# Screening films with (100) faces for a target work function

The aim is to find which of 12 films with (100) faces has a work function of 4.61 eV, within 0.04 eV. The work function is calculated for one candidate at a time with PBEsol in GPAW.

The mean nearest-neighbour distance of each candidate is known from earlier calculations and is listed below.

```
candidate       crystal structure    film  mean nearest-neighbour distance (Å)
CuAuBi(100)                P4/nmm  10.5 Å                                2.690
Pd2SiGe(100)               Pmn2_1   5.2 Å                                2.412
ScCo2Si2(100)              I4/mmm   7.5 Å                                2.335
Si5C(100)                    Imm2   7.1 Å                                2.005
VMnO4(100)                   Cmmm   9.4 Å                                1.836
RuAsP(100)                 Pmn2_1   7.3 Å                                2.309
CuAgSn(100)                I4/mmm   8.2 Å                                2.626
YTiGe(100)                 P4/nmm  10.0 Å                                2.750
CeGa2Pd2(100)              P4/nmm   8.4 Å                                2.598
CoNiCu(100)                  Imm2   3.7 Å                                2.333
ZrAl3(100)                 I4/mmm   4.0 Å                                2.737
Si2GeSnC2(100)               Imm2   9.3 Å                                2.012
```

The candidates are films with (100) faces. For such films with (100) faces, earlier results link a larger mean nearest-neighbour distance with a smaller work function in most cases. The choice relies on this link.

The first calculation, for YTiGe(100), yields a work function of 3.64 eV.

Since the value is below the target, a crystal with a smaller mean nearest-neighbour distance is chosen next. This is RuAsP(100) (2.309 Å), which gives 4.59 eV.

This is within the tolerance. The search ends after two runs with this crystal.